We sought which of 9 crystals that contain phosphorus has a minimum direct gap of 3.8 eV, within 0.1 eV, calculating the minimum direct gap one candidate at a time with HSE06 in VASP 6.6.1.

For each candidate, the table below gives the volume per atom obtained in earlier calculations.

| candidate | volume per atom (Å³) |
|---|---|
| Al3Ga2InP6 (P3m1) | 21.224 |
| In4GeP2Te (I-42m) | 28.966 |
| CuPN2 (I-42d) | 9.570 |
| Ga4As3P (P-43m) | 22.209 |
| Ba4BiPO (I4mm) | 34.933 |
| NaBeP (P6_3/mmc) | 17.050 |
| Al4InSb4P (I-4) | 28.175 |
| ZnSiSbP (I2_12_12_1) | 23.028 |
| AlGa2As2P (Imm2) | 21.996 |

Among crystals that contain phosphorus, a larger volume per atom has mostly gone with a smaller minimum direct gap in earlier results, and the choice of candidates is guided by this. A first calculation for ZnSiSbP gives 1.1 eV. Since the result falls short of the target, we moved to a smaller volume per atom and calculated NaBeP (17.050 Å³), obtaining 2.5 eV. On a linear estimate from the two most recent results, the target corresponds to a volume per atom near 11.499 Å³. The closest remaining candidate is CuPN2, at 9.570 Å³. Its result is 3.8 eV. The search therefore ends with this crystal, which is the one that was sought.